# Selecting from crystals of space group P-6m2 by maximum zone-centre phonon frequency without LO shift

The aim was to find, among 11 crystals of space group P-6m2, a crystal with a maximum zone-centre phonon frequency without LO shift of 278 cm⁻¹ within 9 cm⁻¹. Calculations used r2SCAN+rVV10 in the unnamed plane-wave code, one candidate after another.

The table below lists the mean nearest-neighbour distance of each candidate from earlier calculations.

```
candidate,mean nearest-neighbour distance (Å)
WMoSe4,2.5290
MoSe2,2.5272
WMoO4,2.0288
MoTeSe,2.6270
Cu2SeS,2.4849
MoTe2,2.7202
WMoTe4,2.7216
MoSnTe4,2.8822
NbWS4,2.4397
CrMoS4,2.3450
WMoS4,2.4050
```

The choice of candidates followed a trend from earlier results for crystals of space group P-6m2. In these, the maximum zone-centre phonon frequency without LO shift mostly falls as the mean nearest-neighbour distance rises. We began with NbWS4, which gives 421 cm⁻¹. The value is too high. The next candidate, MoTeSe, has a larger mean nearest-neighbour distance of 2.6270 Å and gives 341 cm⁻¹. A straight line through the last two results points to a mean nearest-neighbour distance near 2.7745 Å. The nearest candidate left is WMoTe4 (2.7216 Å), and it gives 292 cm⁻¹. To lower the result, we chose MoSnTe4, whose mean nearest-neighbour distance is larger (2.8822 Å). This gives 282 cm⁻¹. Its value matches 278 cm⁻¹ within the tolerance, so this crystal is the one we looked for.